### Search for the share of Si replaced by Ge that gives Si (I4/mmm) a target maximum zone-centre vibration frequency

At which share of Si replaced by Ge does the maximum zone-centre vibration frequency of Si (I4/mmm) come to 535 cm⁻¹, within 10 cm⁻¹? Calculations with r2SCAN, run in VASP 6.6.1, are used to answer this. Runs are restricted to the settings 0, 25, 62.5, 87.5 and 100 %.

The first run is made at 87.5 %. Result: 402 cm⁻¹. Too low. Since one run does not show which way to go, 100 % is tried next and gives 309 cm⁻¹. A linear estimate from the last two runs puts the target near 70 %. The closest setting available is 62.5 %, which gives 430 cm⁻¹. A straight line through the two latest results meets the target at about 30 %. The setting 25 % is taken as nearest and gives 509 cm⁻¹. The step went the right way and fell short, so 0 % is tried next. It gives 541 cm⁻¹. This is within the tolerance of the target, and the search ends.